Calculations with PBEsol+SOC, performed with VASP 6.6.1, are used to establish at which biaxial strain in its plane the band gap of WTeSe (single layer) comes to 0.78 eV within 0.02 eV. The geometries had been obtained in advance by relaxation with PBEsol. The settings open to calculation are restricted to -2.4, -1.2, 0, +1.2 and +2.4 %.

The first run, at 0 %, gives 0.93 eV.

The result lies above the target, and one run does not indicate the direction of change. A second run is therefore made at −1.2 %, giving 0.97 eV.

Since the last step led away from the target, the direction is reversed and the run is made at +1.2 %. The result is 0.85 eV.

A straight line through the last two runs reaches the target at about +2.6 %. The nearest available setting is +2.4 %, which gives 0.74 eV.

Neither +1.2 % nor +2.4 % gives a result within the tolerance, even though these two neighbouring settings bracket the target of 0.78 eV. The closer of the two is +2.4 %, with 0.74 eV. By linear interpolation, the target would be met at about +2.0 %.